### VW3Si6Ge2 (Cm): solving for the biaxial strain in the (100) plane at a wanted volume per atom

Question: at what biaxial strain in the (100) plane does the volume per atom of VW3Si6Ge2 (Cm) reach 13.439 Å³, within 0.040 Å³? I answered this with PBEsol calculations in CP2K 2026.2. Only -2, -1, 0, +1 and +2 % can be run, and nothing in between.

The initial calculation at 0 % gives 13.768 Å³. Current result: too high. Stretching a crystal usually gives it more volume, so the correction points one way, and -2 % is the next run. It gives 13.339 Å³.

With the target between the values at -2 % and 0 %, a run at -1 % gives 13.550 Å³. Between -2 % and -1 % there is no other available setting, and the target, 13.439 Å³, lies between their results without either one being within the tolerance. -2 % comes closest with 13.339 Å³. Interpolating linearly gives roughly -1.5 % for the target.

For reference, here are the runs in the sequence they were done.

```
strain (%)  volume per atom (Å³)
0                         13.768
-2                        13.339
-1                        13.550
```